The pressure that brings YFeNi4Se8 (F-43m) to the wanted density

I search for the pressure that gives YFeNi4Se8 (F-43m) a density of 6.242 g/cm³, within 0.020 g/cm³. The runs use PBE in VASP 6.6.1. The available runs cover 0, 1.5, 3, 4.5 and 6 GPa, with nothing in between.

I start at 0 GPa and get 5.777 g/cm³. The value so far is too low. Since pressure raises the density, I move to 3 GPa, which gives 6.019 g/cm³.

Drawing a straight line through the last two results, I expect the target near 5.8 GPa. I run the nearest available setting, 6 GPa, and get 6.248 g/cm³. That is within the tolerance, and the search stops here.